We search for the share of Si replaced by Ge that brings the formation energy of TiCoSi (P-62m) to −0.797 eV/atom ± 0.010 eV/atom, using PBE in the unnamed plane-wave code. No settings other than 0, 33.3, 66.7 and 100 % can be run.

We start at 33.3 % and obtain −0.733 eV/atom. The value is above the target. To see the direction of change, the next run is at 100 %, which gives −0.595 eV/atom. The last two runs, joined by a straight line, point to about 2 %. At 0 %, the nearest setting available, the result is −0.791 eV/atom. This meets the target within the tolerance, which ends the search.